We search 10 crystals of space group I4/mmm for a density of 9.797 g/cm³, within 0.200 g/cm³, calculating one candidate after another with SevenNet-l3i5 as implemented in SevenNet. The candidates and their known mean atomic mass are as follows.

```
candidate  mean atomic mass (u)
AlAu2                     140.3
BaRu2As2                   97.9
Co2Cu                      60.5
ZrFe2Si2                   51.8
Ag3W                      126.9
Ta3NbRu4                  130.0
Hf2Pb3O7                   90.9
TaGe2                     108.7
InNi3                      72.7
TaNb2C3                    67.1
```

Among crystals of space group I4/mmm, earlier results indicate that the mean atomic mass and the density tend to rise together. This is used to guide the choice. The search opens with InNi3, and its density is 9.289 g/cm³. The last result is too low, which points to a crystal with a higher mean atomic mass. For Hf2Pb3O7, with 90.9 u, we get 9.916 g/cm³. So this crystal is the one sought, found in two runs.